**Finding a crystal with the required band gap among crystals that contain oxygen**

Task: among 12 crystals that contain oxygen, identify one whose band gap is 2.8 eV to within 0.2 eV. The band gap is obtained with PBEsol+D3(BJ) calculations in Quantum ESPRESSO 7.5, one crystal at a time. All structures were first relaxed using r2SCAN. For every candidate the mean atomic mass is known in advance:

```
candidate,mean atomic mass (u)
CaPbO3 (I4/mcm),59.05
SiO2 (P4_12_12),20.03
Sr4As2O (I4/mmm),73.76
Mg3ZnO4 (Pmmm),25.29
Ba2SnO4 (I4/mmm),65.34
Si3GeO8 (P2),23.74
PbO2 (rutile),79.73
Si2N2O (Cmc2_1),20.04
SiGeO4 (Pnc2),27.45
Sr3Cd2O5 (Immm),56.77
In4CO4 (Cmc2_1),59.48
Ba2GeO4 (I4/mmm),58.76
```

In earlier results for crystals that contain oxygen, the mean atomic mass and band gap mostly move in opposite directions, a higher mean atomic mass going with a smaller band gap. This shapes the choice.

We begin with Sr3Cd2O5, which gives 0.0 eV. Since the value falls short of the target, we choose a lower mean atomic mass: Mg3ZnO4 (25.29 u), which gives 3.0 eV. That is close enough to the target, so this crystal is the answer.